Target: a longitudinal speed of sound of 7.031 km/s, within 0.090 km/s, among 9 crystals that contain barium. Each candidate is calculated in turn using MACE-MPA-0+D3(BJ) in MACE. The mean atomic mass of each candidate is already known and is listed below.

| candidate | mean atomic mass (u) |
|---|---|
| BaSrSO (P4/mmm) | 68.25 |
| BaTiO3 (R3m) | 46.64 |
| BaCaTi2O6 (Fm-3m) | 36.91 |
| Ba2ZrPdO6 (Fm-3m) | 56.83 |
| BaCaSn2O6 (P4/mmm) | 51.08 |
| Ba2YbSbO6 (Fm-3m) | 66.55 |
| BaTi2SnO6 (P4/mmm) | 44.78 |
| Ba2SrZrTi2O9 (P-3m1) | 46.22 |
| Ba2Ti3PbO9 (P-3m1) | 51.30 |

Among crystals that contain barium, a higher mean atomic mass has mostly gone with a lower longitudinal speed of sound in earlier results. The choice follows this. Starting with Ba2ZrPdO6, the calculated longitudinal speed of sound is 5.944 km/s. The last result is too low, so a crystal with a lower mean atomic mass comes next: BaTiO3, at 46.64 u. It gives 5.885 km/s. Against the rule of thumb, BaTiO3 lands further from the target. The mean atomic mass alone does not decide the outcome, and the search goes on. As the value is below the target, BaCaTi2O6 is chosen next for its lower mean atomic mass of 36.91 u. It yields 8.185 km/s. A linear estimate from the last two results places the target near a mean atomic mass of 41.79 u. The closest remaining candidate is BaTi2SnO6, at 44.78 u, which gives 7.071 km/s. That matches the target of 7.031 km/s within the tolerance, so this is the crystal looked for, found after four runs.